The question is at which pressure the volume per atom of GaCo (CsCl type) reaches 11.627 Å³, within 0.050 Å³. We answer it with CHGNet 0.3.0 calculations in the chgnet package. The settings we can actually compute are 0, 5, 10, 15 and 20 GPa, and no others.

Run one, at 0 GPa: 11.970 Å³. We are too high at the moment. We know that pressure lowers the volume per atom. That points to 5 GPa, which gives 11.638 Å³. That is inside the tolerance. No further runs are needed.